## Finding the strain along the line at right angles to a shortest lattice vector under uniaxial stress at which NbMoS4 (single layer) reaches a target mean nearest-neighbour distance

Calculations with PBEsol in Quantum ESPRESSO 7.5 are used to find the strain along the line at right angles to a shortest lattice vector under uniaxial stress that brings the mean nearest-neighbour distance of NbMoS4 (single layer) to 2.4153 Å, within 0.0005 Å. Calculations can be done at 0, +1, +2 and +3 % and at no other setting.

The first run, at 0 %, gives 2.4085 Å. It is known that stretching a crystal usually moves its atoms apart. With the current value too low, the search continues at +1 %, which yields 2.4117 Å. A straight line through the last two runs reaches the target at about +2.1 %. The nearest setting available is +2 %, which gives 2.4141 Å. Since the last step fell short, the next run goes further, to +3 %, and gives 2.4166 Å. The results for the adjacent settings +2 % and +3 % enclose 2.4153 Å, yet each lies outside the tolerance. The closest result belongs to +2 % and amounts to 2.4141 Å. Joining the two results by a straight line gives an estimate of about +2.5 % for the target.